Task: among 12 crystals of space group Pm that contain germanium, find one whose density is 8.18 g/cm³, within 0.20 g/cm³. Candidates are computed one after another. We use RPBE in SIESTA 5.4.2.

The table below lists the known mean atomic mass of each candidate.

```
candidate    mean atomic mass (u)
ZrVSiGe                        61
Ni4Si3Ge                       49
Pt4Si3Ge                      117
Co2Ni2Si3Ge                    49
ZrHfSiGe                       93
ZrTiSiGe                       60
Mg3In3SiGe                     65
CoNiSiGe                       55
Co2Pt2Si3Ge                    83
Co2Pd2Si3Ge                    61
Ru4Si3Ge                       70
ZrTaSiGe                       93
```

Earlier results for crystals of space group Pm that contain germanium show a pattern. Those with a higher mean atomic mass mostly have a higher density. This guides the choice.

Co2Pt2Si3Ge is calculated first. Its density is 9.75 g/cm³. This is too high. So a crystal with a lower mean atomic mass comes next. That is Mg3In3SiGe, with a mean atomic mass of 65 u. It gives 4.37 g/cm³. The last two results define a straight line. It reaches the target at a mean atomic mass of roughly 78 u. The nearest candidate left is Ru4Si3Ge, at 70 u, which gives 8.12 g/cm³. This crystal meets the target of 8.18 g/cm³. The search stops here.